For Ga6SeS5 (Cm), the band gap depends on the biaxial strain in the (100) plane. The aim is a band gap of 1.067 eV, within 0.010 eV. We calculate it with PBE+D3(BJ) in VASP. Calculations are available only at the following settings: 0, +1, +2 and +3 %.

At +2 %, the starting point, the value is 1.133 eV. The result lies too high. A single run cannot tell us the direction. A second run at +1 % gives 1.207 eV. A linear estimate from the last two results points to about +2.9 %. We take the closest setting, +3 %, and obtain 1.065 eV. That value falls within the tolerance, and the search stops here.